This section finds the biaxial strain in the (11-20) plane that gives Zr10Al6O (P-31m) a mean nearest-neighbour distance of 2.5956 Å, within 0.0030 Å. All runs used PBE as implemented in VASP. Only -3.6, -2.4, -1.2 and 0 % are available as settings for the runs.

The run at -1.2 % gives 2.6168 Å. It is known that stretching a crystal usually moves its atoms apart. The result so far was too high, so the next setting was -3.6 %. This gave 2.5745 Å. A straight line through the last two runs reaches the target at about -2.4 %. The nearest available setting is -2.4 %, which gives 2.5954 Å. This meets the target within the tolerance. The search required three runs.